To find out at which pressure the density of CoCuAgSn (F-43m) equals 10.201 g/cm³ within 0.030 g/cm³, a series of PBEsol runs was made in VASP. Keep in mind that results exist only at 0, 2.5, 5, 7.5 and 10 GPa.

We start at 7.5 GPa, which gives 10.365 g/cm³.

So far the result is too high. We know that pressure raises the density, so the search moves to 2.5 GPa. That run gives 10.044 g/cm³.

A straight line through the last two runs reaches the target at about 4.9 GPa. The nearest available setting is 5 GPa, which gives 10.219 g/cm³.

This is close enough to the target of 10.201 g/cm³, and the search ends after three runs.